**A search among crystals that contain sodium for a given band gap**

The question here is which of 11 crystals that contain sodium has a band gap of 3.9 eV, within 0.2 eV. The band gap is calculated one candidate at a time with LDA in FLEUR. These calculations start from structures that had previously been relaxed with PBEsol.

For all candidates, the mean atomic mass is known in advance. The values are as follows.

```
candidate             mean atomic mass (u)
NaIn2TlC2 (P-6m2)                    80.17
Na6GeS (P-6m2)                       30.33
Na3Sb (Fm-3m)                        47.68
KNaAl2Ge2 (P4mm)                     43.55
CsNa2As (Heusler)                    63.45
NaYO2 (P6_3/mmc)                     35.97
Na3Li3Br2Cl4 (C2/m)                  32.62
NaCl (rock salt)                     29.22
Na2Se (antifluorite)                 41.65
Na2O (antifluorite)                  20.66
NaLi2F3 (P2/m)                       15.64
```

Earlier results for crystals that contain sodium show that those with a higher mean atomic mass mostly have a smaller band gap. This guides the choice of the next candidate.

1. The search begins with NaLi2F3. Its calculated band gap is 7.4 eV.
2. The result lies above the target. We therefore move to a higher mean atomic mass and calculate Na2Se (41.65 u), which yields 1.9 eV.
3. A straight line through the last two results places the target at a mean atomic mass of about 32.19 u. The closest remaining candidate is Na3Li3Br2Cl4 (32.62 u), which gives 4.6 eV.
4. From a linear estimate through the last two results, the target lies near a mean atomic mass of 34.96 u. The closest remaining candidate is NaYO2, at 35.97 u, which gives 1.9 eV.

The search ends here without a match. Based on the results so far and the rule that guided the search, the wanted crystal should have a mean atomic mass between 32.62 u and 35.97 u, but none of the untried candidates falls in that range. The closest result came from Na3Li3Br2Cl4, at 4.6 eV.